### Finding the biaxial strain in the (001) plane that gives Si3Ge3N8 (Imm2) a chosen strain normal to the plane

Which biaxial strain in the (001) plane gives Si3Ge3N8 (Imm2) a strain normal to the plane of 0.809 % within 0.200 %? Runs with PBE in VASP answer this. Of all settings, only -2, -1, +1 and +2 % can be used for runs.

The first run, at +2 %, gives -1.502 %.

As a crystal that is stretched in a plane usually gets thinner across it, a value that is too low points to -1 %. That run gives 0.774 %. That matches 0.809 % within tolerance, and the search stops here, after two runs.